# Density of NbO2 (I4_1/amd) as a function of biaxial strain in the (110) plane

Target: a density of 5.86 g/cm³ for NbO2 (I4_1/amd), within 0.01 g/cm³. Variable: biaxial strain in the (110) plane. Method: r2SCAN in VASP. Only the following settings are available: -1.5, -1, -0.5 and 0 %.

First run: −1 %, giving 5.92 g/cm³. Because stretching a crystal usually lowers its density and the current value is too high, the next setting to try is −0.5 %. This yields 5.89 g/cm³. A straight line through the last two runs reaches the target at about 0.00 %. The nearest available setting is 0 %. It gives 5.85 g/cm³. The tolerance is met. The search stops here.